# Exercise: tuning the lattice parameter a of PtSi (Pnma) through the pressure

Problem: at which pressure does the lattice parameter a of PtSi (Pnma) reach 5.485 Å, within 0.008 Å? We answer this with calculations using MACE-MPA-0 in MACE 0.3.16. Only the settings 0, 5, 10 and 20 GPa are available for the calculations.

We begin at 0 GPa. The result is 5.556 Å.

Physics helps here: pressure usually shortens the lattice parameters. The current value is too high. So we move to 5 GPa. Its result is 5.508 Å.

The direction is correct. The step was too small, so we try 10 GPa. This gives 5.466 Å.

Look at the neighbouring settings 5 GPa and 10 GPa. Their results bracket 5.485 Å. Both miss the tolerance. The best available choice is 10 GPa, at 5.466 Å. Interpolating linearly gives an estimate of about 7.7 GPa.